**Target electronic permittivity of SnSiO4 (Cmmm): scan over biaxial strain in the (100) plane**

Calculations with r2SCAN+D3(BJ) in the unnamed plane-wave code were used to find the biaxial strain in the (100) plane giving SnSiO4 (Cmmm) an electronic permittivity of 3.80, within 0.01. These calculations used structures relaxed previously with PBE. No runs were possible between or beyond the listed settings, which were -1.6, -0.8, 0, +0.8 and +1.6 %.

The search began at −0.8 %, which gave 3.83.

The value was too high. With only one run, the direction was unknown, so a second run followed at −1.6 %, giving 3.79. The value lay within the tolerance, which ended the search.